Selecting a crystal by formation energy from crystals that contain titanium

This search looks for a crystal with a formation energy of -3.1365 eV/atom, within 0.1000 eV/atom, among 10 crystals that contain titanium. Each candidate in turn gets an LDA calculation in CP2K.

The table below collects the volume per atom of the candidates from earlier calculations.

| candidate | structure | volume per atom (Å³) |
|---|---|---|
| MgTiO3 | C2/m | 11.2 |
| TiZnO3 | Imma | 9.8 |
| TiSnSe4 | P3m1 | 22.8 |
| ZrTiSi2Ge2 | F222 | 15.5 |
| ZrTiGe2O6 | I4mm | 12.7 |
| TiHgO3 | Imma | 11.0 |
| Ti2As3P2Cl3 | Cm | 19.8 |
| TiSnO4 | I4_1md | 10.9 |
| TiNiSn | half-Heusler | 16.3 |
| TiO2 | fluorite | 8.8 |

The search draws on earlier results for crystals that contain titanium, which show that a larger volume per atom mostly comes with a higher formation energy.

The search begins with ZrTiSi2Ge2. Its formation energy comes out at -0.5425 eV/atom.

Since the value is too high, the next choice is TiO2, with a smaller volume per atom of 8.8 Å³. The calculation returns -3.1894 eV/atom.

This meets the target of -3.1365 eV/atom, and the search stops after two runs.